**Selection among crystals that contain tin by minimum direct gap**

This section searches 11 crystals that contain tin for a minimum direct gap of 2.5 eV within 0.1 eV, calculating one candidate after another with r2SCAN+rVV10 in the unnamed code.

Earlier calculations give the following values of formation energy for the candidates.

```
candidate   structure  formation energy (eV/atom)
Sn4TeSeS2          Pm                     -0.4524
Sr2HfSnO6      P4/mmm                     -3.1114
MgSnO2           P4mm                     -1.9331
HfZn2SnO6          R3                     -2.3110
ZnSnO2         P2_1/m                     -1.3825
HfAl2SnO6      P4/mmm                     -2.7336
SrSn2PbO6       I-42m                     -2.1077
SnPbAs2           R3m                     -0.0020
Ge2Sn2Se3S         Pm                     -0.3615
MgGe2SnO5        P3m1                     -1.4767
Sr2TiSnO6       Fm-3m                     -3.0340
```

Rule from earlier results, limited to crystals that contain tin: a higher formation energy mostly goes with a smaller minimum direct gap. This rule guides the choice.

The first run, on Sr2TiSnO6, yields 3.6 eV. The value is above the target, which calls for a higher formation energy. MgSnO2, at -1.9331 eV/atom, gives 2.5 eV. The tolerance is met, and this crystal is the one looked for. The search took two runs.